Finding a crystal with a given substitution energy among gold-doped crystals

Target: a substitution energy of 2.984 eV, within 0.100 eV, from a pool of 11 gold-doped crystals. Each run covers one candidate, using r2SCAN in the unnamed plane-wave code. Earlier calculations give the distance to the site's neighbours of each candidate, listed below.

```
candidate	crystal structure	defect	mean distance to neighbours (Å)
HgS	zinc blende	Au-doped, cell of 54 atoms	2.473
CuSn	NiAs type	Au-doped, cell of 32 atoms	2.750
Ni3C	R-3c	Au-doped, cell of 32 atoms	2.127
Al4Ag3	I4/mmm	Au-doped, cell of 35 atoms	2.917
AlNi	R-3m	Au-doped, +1.6% biaxial strain in the (0001) plane, cell of 32 atoms	2.707
Rh2Ru5	C2/m	Au-doped, cell of 35 atoms	2.744
PbTe	rock salt	Au-doped, cell of 32 atoms	3.089
FeNiSb	R3m	Au-doped, cell of 24 atoms	2.688
Pd	fcc	Au-doped, cell of 27 atoms	2.779
InGaZnO4	R3m	Au-doped, cell of 28 atoms	2.222
ZnTe	wurtzite	Au-doped, cell of 36 atoms	2.710
```

Among gold-doped crystals, a larger distance to the site's neighbours has mostly gone with a lower substitution energy in earlier results, and the search uses this as a guide. The first candidate is Au-doped Pd, with a substitution energy of -0.221 eV. With the result too low, we turn to Au-doped InGaZnO4, which has a smaller distance to the site's neighbours (2.222 Å). Result: 5.152 eV. A straight line through the last two results puts the target at a distance to the site's neighbours of about 2.447 Å. Of the candidates left, Au-doped HgS comes nearest with 2.473 Å, and it gives 1.268 eV. A distance to the site's neighbours between 2.222 Å and 2.473 Å is what the results so far and the search rule ask for. None of the untried candidates has one, so the search closes without a hit. The nearest value was 1.268 eV, for Au-doped HgS.